Target: a Young's modulus of 89.2 GPa, give or take 4.0 GPa. Candidates: 9 crystals of three elements. Method: PET-OMat-S in UPET, one crystal per run.

Earlier calculations give the mean nearest-neighbour distance for each candidate, as follows.

| candidate | mean nearest-neighbour distance (Å) |
|---|---|
| ScNbSi2 (Pmn2_1) | 2.55 |
| VNiSi (half-Heusler) | 2.37 |
| In4SbAs3 (Pmm2) | 2.70 |
| Mn3RuTe8 (R-3) | 2.62 |
| Si4SnC (P2/c) | 2.06 |
| TaCo2O4 (Imma) | 2.01 |
| Ni5PdSn2 (Pmm2) | 2.59 |
| In2Cu3Ag3 (Pmm2) | 2.78 |
| CuAgRh (P3m1) | 2.66 |

The choice is guided by earlier results for crystals of three elements, in which a larger mean nearest-neighbour distance mostly meant a lower Young's modulus.

1. The first crystal calculated is Mn3RuTe8. Result: 169.3 GPa.
2. The result is above the target, so we move to a larger mean nearest-neighbour distance. In2Cu3Ag3 has 2.78 Å and gives 88.0 GPa.

So this is the crystal we were looking for.